Which of 11 crystals that contain indium has an effective electron mass of 0.245 mₑ, within 0.020 mₑ? The effective electron mass is calculated with PBE in GPAW, one candidate at a time.

Values of the band gap for all candidates come from earlier calculations and are shown here.

| candidate | band gap (eV) |
|---|---|
| AlGaIn2SeS5 (P1) | 0.475 |
| In4Tl4I3Br4Cl (I4mm) | 1.553 |
| Cs2NaInF6 (Fm-3m) | 5.374 |
| AlIn5AsP5 (P1) | 0.698 |
| CsRbScInF6 (F-43m) | 4.048 |
| ScInCdO4 (Imma) | 1.850 |
| ZnIn2GeO6 (R-3) | 1.208 |
| Sc2Al3In3N8 (Cmm2) | 1.551 |
| ScInN2 (P-4m2) | 1.219 |
| ScInSe3 (R-3c) | 0.534 |
| AlGaInP3 (Cm) | 1.504 |

Since earlier results for crystals that contain indium show a larger band gap mostly going with a larger effective electron mass, the band gap is used to guide the choice.

Starting with Cs2NaInF6, the calculation gives 0.566 mₑ. This is too high, so a crystal with a smaller band gap is next: CsRbScInF6, whose band gap is 4.048 eV. It gives 1.003 mₑ. Contrary to the rule of thumb, CsRbScInF6 lies further from the target, which shows that the band gap alone does not decide the result. The search goes on. With the value too high, a candidate with a smaller band gap follows. AlGaIn2SeS5, whose band gap is 0.475 eV, gives 0.074 mₑ. The last two results, joined by a straight line, point to a band gap of about 1.133 eV. Running ZnIn2GeO6 (1.208 eV), the nearest remaining, gives 0.171 mₑ. According to a straight line through the last two results, a band gap of about 1.767 eV should meet the target. The closest of the remaining crystals is ScInCdO4, with 1.850 eV, which gives 0.263 mₑ. With this, the search has found the crystal it was looking for after five runs.